### TiO2 (I4_1/amd): setting the volume per atom by means of the pressure

The question is at which pressure the volume per atom of TiO2 (I4_1/amd) reaches 11.138 Å³, within 0.030 Å³. Calculations with SevenNet-l3i5+D3(BJ) in SevenNet provide the answer. Calculations are available only at 0, 3, 6, 9 and 12 GPa, so the search is confined to these settings.

At 0 GPa, the initial run yields 11.509 Å³.
Because pressure lowers the volume per atom, a result that is too high points to the side of the range where 3 GPa lies, and the run at that setting gave 11.318 Å³.
From the last two runs, a linear estimate puts the target at roughly 5.8 GPa. The closest setting that can be used is 6 GPa, where the value is 11.140 Å³.
This lies within the tolerance, and the search ended there.